The net spin moment per atom of films that contain iron and a search for a target value

We search 11 films that contain iron for one with a net spin moment per atom of 0.897 μB. A deviation of up to 0.060 μB is accepted. Each candidate is calculated in turn with revPBE in GPAW 26.7.0. The geometries come from an earlier relaxation with PBEsol, a separate method. Earlier calculations give the density of states near the Fermi level of each candidate. The table lists them.

<table>
<tr><th>candidate</th><th>crystal structure</th><th>film</th><th>DOS within 0.2 eV of the Fermi level (states/eV per atom)</th></tr>
<tr><td>FeRh(110)</td><td>–</td><td>10 Å, Fe at the surface</td><td>0.847</td></tr>
<tr><td>Fe3CoB4(001)</td><td>–</td><td>8 Å, Co at the surface</td><td>0.677</td></tr>
<tr><td>Fe2As(001)</td><td>P4/nmm</td><td>17.3 Å</td><td>0.914</td></tr>
<tr><td>FeCo3(11-20)</td><td>P-6m2</td><td>3.7 Å</td><td>1.135</td></tr>
<tr><td>FeO(101)</td><td>P4_2/mmc</td><td>9.7 Å</td><td>0.725</td></tr>
<tr><td>Cd3Fe2O5(001)</td><td>–</td><td>12 Å, Fe at the surface</td><td>0.836</td></tr>
<tr><td>Fe2B(101)</td><td>I4/mcm</td><td>8.0 Å</td><td>0.761</td></tr>
<tr><td>FeB(001)</td><td>Pnma</td><td>4.0 Å</td><td>0.379</td></tr>
<tr><td>MnFeRh2(110)</td><td>–</td><td>8 Å, Fe at the surface</td><td>1.032</td></tr>
<tr><td>Fe2Co5(100)</td><td>C2/m</td><td>4.1 Å</td><td>0.936</td></tr>
<tr><td>Fe3NiB4(001)</td><td>–</td><td>8 Å, Ni at the surface</td><td>0.651</td></tr>
</table>

For films that contain iron, earlier results link density of states near the Fermi level and net spin moment per atom. When the density of states near the Fermi level is higher, the net spin moment per atom is mostly larger as well. This guides the search.

The first crystal tried is Fe2Co5(100). The result is 2.085 μB. The value is too high. We therefore choose a crystal with a lower density of states near the Fermi level. That crystal is Fe3NiB4(001), with 0.651 states/eV per atom. It gives 0.622 μB. By a straight line through the last two results, the target lies near a density of states near the Fermi level of 0.705 states/eV per atom. We take FeO(101), whose density of states near the Fermi level of 0.725 states/eV per atom is closest among those left. It gives 1.269 μB. A linear estimate from the last two results points to a density of states near the Fermi level of about 0.682 states/eV per atom. The closest remaining candidate is Fe3CoB4(001), with 0.677 states/eV per atom. Its result is 0.674 μB. The guiding rule and the results so far point to a density of states near the Fermi level between 0.677 states/eV per atom and 0.725 states/eV per atom. Among the untried candidates, none falls in this interval. The search therefore ends here. Of all the results, Fe3CoB4(001)'s value of 0.674 μB came closest.